# Target maximum zone-centre phonon frequency without LO shift among crystals that contain tin

The task is to find, among 15 crystals that contain tin, a crystal with a maximum zone-centre phonon frequency without LO shift of 768.8 cm⁻¹, within 40.0 cm⁻¹. Candidates are calculated one at a time with r2SCAN in the unnamed plane-wave code.

The mean nearest-neighbour distance of each candidate is known from earlier calculations and is listed below.

| candidate | structure | mean nearest-neighbour distance (Å) |
|---|---|---|
| SnSiO4 | F-43m | 1.657 |
| NiCuSn | P3m1 | 2.523 |
| Ni2AuSn | Heusler | 2.656 |
| HfSn3O8 | C222 | 2.053 |
| GaSn | I-4m2 | 2.843 |
| Co2Sn3Pb | Fmm2 | 2.723 |
| Mg2Sn | antifluorite | 2.928 |
| CuPdSn2 | P-3m1 | 2.677 |
| GeSn3O8 | C2/m | 1.961 |
| Si4SnC5 | P3m1 | 1.898 |
| Si2GeSn | Pm | 2.432 |
| Cu2AgSn | P-6m2 | 2.540 |
| Sn3CO8 | C2 | 1.761 |
| GeSnO4 | P6_3mc | 1.751 |
| GeSnSe4 | I-4 | 2.397 |

In earlier results for crystals that contain tin, the maximum zone-centre phonon frequency without LO shift is mostly lower when the mean nearest-neighbour distance is larger. This relation is used to select the next candidate. The first candidate is Ni2AuSn, with a calculated maximum zone-centre phonon frequency without LO shift of 195.1 cm⁻¹. Too low. Moving to a smaller mean nearest-neighbour distance, the next candidate is HfSn3O8 (2.053 Å), with a result of 781.4 cm⁻¹. This matches the target within the tolerance, so this crystal is the one sought.